## Which of the crystals of space group R-3c has the wanted bulk modulus?

Our aim was to find a candidate among 13 crystals of space group R-3c with a bulk modulus within 6.0 GPa of 190.8 GPa. The calculations were done one crystal at a time in the unnamed code with r2SCAN. From earlier calculations we already know the formation energy for every candidate. These values are shown here:

```
candidate,formation energy (eV/atom)
In2S3,-0.768
In2O3,-1.830
Ga2O3,-2.070
CuAu2Sn3,-0.081
TaAgO3,-2.235
AlInO3,-2.482
Al2O3,-3.311
CuPd2Sn3,-0.325
Y2O3,-3.837
Ni2CuSn3,-0.137
Ga2S3,-0.656
AlBO3,-2.958
GaBO3,-2.344
```

Earlier results for crystals of space group R-3c show that those with a higher formation energy mostly have a lower bulk modulus. We used this to guide which candidate to try.

The first candidate is Ni2CuSn3, and its bulk modulus comes out as 114.9 GPa. The result is too low. In2O3, with a formation energy of -1.830 eV/atom, is a candidate with a lower formation energy, and it gives 176.5 GPa. From a straight line through the last two results, the target lies at a formation energy of about -2.223 eV/atom. The nearest candidate left is TaAgO3, with -2.235 eV/atom, giving 194.4 GPa. That is close enough, so this is the one.